## Screening crystals that contain niobium for a target density

The question is which of 17 crystals that contain niobium reaches a density of 8.986 g/cm³, with a tolerance of 0.200 g/cm³. Candidates are calculated individually with PBEsol in GPAW. The mean atomic mass is already known for every candidate and is listed below.

```
candidate	structure	mean atomic mass (u)
Ta3Nb3C2S4	P-3m1	81
NbVSn2O8	Immm	42
NbCrC	P3m1	52
Nb3Sn	Cu3Au type	99
TaNb3As2P2	Pmm2	84
HfNb3Si4	Pmmn	71
Nb2RuWO8	Pmmm	50
TaNbC2	R3m	74
TaNbAl6	P-6m2	54
NaNbN2	R-3m	36
Nb4GaSe8	F-43m	83
Sr2ZrNbO6	P4/m	46
NbCrN	P4/nmm	53
NbBC2	P3m1	32
ZrNbPb2O6	P4/m	69
Nb2Cd2O7	Fd-3m	48
Ba2ScNbO6	Pmm2	51
```

The choice is guided by earlier results for crystals that contain niobium: a higher density is mostly found where the mean atomic mass is higher. The first calculation, for TaNb3As2P2, yields a density of 8.538 g/cm³. The result is too low, so the next candidate has a higher mean atomic mass: Nb3Sn, at 99 u. It gives 9.102 g/cm³. With this result the target of 8.986 g/cm³ is met, and the search stops after two runs.